A lattice parameter c of 7.03 Å, within 0.02 Å, was sought for MgHgH3F (Amm2) by varying the pressure. All runs were performed with MACE-MPA-0 in MACE 0.3.16. Results can be obtained at 0, 2, 4 and 8 GPa, and at no other settings.

The calculation at 8 GPa, the first of the series, gave 6.80 Å. Because pressure usually shortens the lattice parameters, a value that is too low indicates on which side the next setting should lie. Accordingly, 4 GPa was tried, with a result of 6.97 Å. A linear estimate from the last two runs places the target near 2.6 GPa. The run was made at 2 GPa, the closest setting available, and gave 7.07 Å. Between 2 GPa and 4 GPa, two neighbouring settings, the target of 7.03 Å is passed, but neither result lies within the tolerance. The nearer one belongs to 2 GPa and amounts to 7.07 Å. On a straight line between the two, the target would be reached at about 2.8 GPa.